The task was to find, among 9 crystals of space group R3, one whose band gap was 2.62 eV within 0.10 eV. Candidates were calculated one at a time with rVV10 in VASP. From earlier calculations, the candidates had the following values of volume per atom:

\begin{tabular}{lr}
\hline
candidate & volume per atom (Å³) \\
\hline
Cr2SiGeTe6 & 28.85 \\
Hf3Te5Se & 30.81 \\
TiGaCl6 & 23.69 \\
Al2GaInO6 & 10.10 \\
Cr2SiGeS6 & 19.54 \\
Sn3TeSe5 & 28.10 \\
ScAlGaInO6 & 11.03 \\
LiAgTcCl6 & 22.07 \\
Zr3SeS5 & 23.65 \\
\hline
\end{tabular}

We relied on a trend seen earlier for crystals of space group R3, where those with a larger volume per atom mostly had a smaller band gap.

The search began with TiGaCl6, at 0.29 eV. Since the result was too low, we chose ScAlGaInO6, with a smaller volume per atom of 11.03 Å³. It gave 2.71 eV. This was the crystal being looked for, and the search ended there.